At what biaxial strain in the (010) plane does the band gap of SnSiO4 (Cmmm) reach 2.38 eV, within 0.04 eV? Calculations with PBEsol in VASP were used to find out. Bear in mind that we can only look at -1.2, 0, +1.2 and +2.4 %, since those are the settings for which runs can be done here.

Starting from +1.2 %, the first result is 1.78 eV.
Too low so far, and one point is not enough to choose a direction. The second run, at 0 %, gives 2.07 eV.
A straight line through the last two runs reaches the target at about -1.3 %. The nearest available setting is -1.2 %, which gives 2.37 eV.
That meets the target within the tolerance, which ends the search after three runs.